For 13 crystals of space group Cm, the question is which one reaches a formation energy of −0.387 eV/atom within 0.020 eV/atom. One candidate after another is calculated with PBEsol+D3, using SIESTA 5.4.2. The mean atomic mass is already known for every candidate and is listed below.

| candidate | mean atomic mass (u) |
|---|---|
| In6PN5 | 65.8 |
| Sb4Se3S3 | 82.0 |
| Sb4TeSe3S2 | 91.6 |
| Al2GaIn3N6 | 46.0 |
| GaAl3As4 | 56.3 |
| Ga6PN5 | 43.3 |
| AlIn4SbP4 | 73.2 |
| Al6PN5 | 21.9 |
| AlGa2In3N6 | 49.6 |
| GaAlAs2 | 61.6 |
| Sb4Te2Se3S | 101.1 |
| CdHg2Te3 | 149.4 |
| AlIn4BiP4 | 81.9 |

Earlier results for crystals of space group Cm show that those with a higher mean atomic mass mostly have a higher formation energy, and this guides the choice.

Calculation begins with Al2GaIn3N6, which gives −0.689 eV/atom. Too low a result leads to AlIn4BiP4, a candidate with a higher mean atomic mass (81.9 u). The calculation gives −0.160 eV/atom. A straight line through the last two results places the target at a mean atomic mass of about 66.5 u. Of the remaining candidates, In6PN5 comes closest (65.8 u), and it gives −0.135 eV/atom. Contrary to the rule of thumb, In6PN5 gives a value further from the target, which shows that the mean atomic mass is not the only factor. Further candidates are calculated. Since the result exceeds the target, the next candidate is GaAl3As4, with a lower mean atomic mass of 56.3 u. Its result is −0.410 eV/atom. Joining the last two results by a straight line gives a mean atomic mass of roughly 57.1 u for the target. With a mean atomic mass of 61.6 u, GaAlAs2 is the closest of those left, and its result is −0.379 eV/atom. With this value inside the tolerance, the search is complete after five runs.